I tried to identify which of 12 crystals that contain germanium has a Debye temperature matching 374 K within 10 K. For this I ran PET-OMat-S calculations in UPET 0.3.1, one candidate at a time.

The table below lists the mean atomic mass of each candidate, which was already known.

| candidate | structure | mean atomic mass (u) |
|---|---|---|
| Pd3PtGe4 | Cmc2_1 | 100.6 |
| ZnGeN2 | P3m1 | 41.5 |
| Si4Ge | C2/m | 37.0 |
| ZrNiPt2Ge4 | Pm | 103.8 |
| Si5GeC4 | Imm2 | 26.1 |
| NbSi3Ge3C | R3m | 50.9 |
| Ca3SiGe5 | R3 | 56.8 |
| Pt2SiGe | Pmma | 122.7 |
| SiGe4 | R-3m | 63.7 |
| Ta3Si5Ge | Cm | 84.0 |
| HfSi3Ge2C2 | P3m1 | 54.0 |
| Ni2RuGe6 | P-3m1 | 72.7 |

My choice was guided by a trend in earlier results for crystals that contain germanium: those with a higher mean atomic mass mostly have a lower Debye temperature.

1. My first calculation was for ZnGeN2, with a result of 539 K.
2. This was too high, so I chose a crystal with a higher mean atomic mass next: SiGe4, whose mean atomic mass is 63.7 u. It gave 368 K.

The calculation for SiGe4 gave 368 K, which is close enough to 374 K. In total I needed two runs.